# Crystals that contain zirconium screened for a target Young's modulus

Which of 9 crystals that contain zirconium has a Young's modulus of 86 GPa, to within 10 GPa? Candidates are calculated one after another with PET-OMAD-S in UPET. Previous calculations give the following values of the mean nearest-neighbour distance for the candidates.

```
candidate          mean nearest-neighbour distance (Å)
ZrTa5C6 (P2/m)                                    2.22
Zr2Al3Tl3 (P-4m2)                                 3.01
ZrTa3C4 (Pm-3m)                                   2.24
Zr3PC (R3c)                                       2.34
ZrTaGe2 (R-3m)                                    2.63
Zr2HfCN2 (C2/c)                                   2.27
ZrSi2GeO8 (Pm)                                    1.84
ScZrNi4Si4 (Cmmm)                                 2.38
Zr2Hf5C7 (I4/mmm)                                 2.31
```

For crystals that contain zirconium, previous results show a tendency for the Young's modulus to be lower where the mean nearest-neighbour distance is larger. This is used to guide the search.

Calculated first, ZrTa5C6 gives a Young's modulus of 401 GPa. With the value too high, Zr2Al3Tl3 is chosen next for its larger mean nearest-neighbour distance of 3.01 Å. The calculation returns 84 GPa. With this result inside the tolerance, the crystal sought has been found after two runs.